For K2PtBr6 (P4/mnc), the density depends on the biaxial strain in the (001) plane. The aim is to find the setting that gives 4.602 g/cm³ within a tolerance of 0.005 g/cm³, and PET-OMAD-S calculations in UPET 0.3.1 are used for this. Calculations can be carried out at the following settings only: 0, +0.75, +1.5 and +2.25 %.

At +2.25 %, the calculation yields 4.573 g/cm³. The next setting is fixed by the observation that stretching a crystal usually lowers its density. As the present value is too low, the run is made at +1.5 %. It gives 4.600 g/cm³. The result agrees with the target within the tolerance, so the search is stopped after two runs.